Take Al3Ni (R-3m). Which thickness of a film with (11-20) faces gives it a work function of 4.079 eV, to within 0.009 eV? We'll find out by running PBEsol in SIESTA. Runs are possible at 4.3, 5.7, 7.2 and 8.6 Å. That's the full list.

We start at 8.6 Å. That gives 3.985 eV. Too low at the extreme setting. So we can drop that end and look only the other way. 7.2 Å is next. The result is 4.049 eV. Right direction, too small a step. Next is 5.7 Å. Result: 4.077 eV. This one is within the tolerance. So we are finished. It took three runs.

The table below lists every run so far, in order.

```
thickness (Å)  work function (eV)
8.6                         3.985
7.2                         4.049
5.7                         4.077
```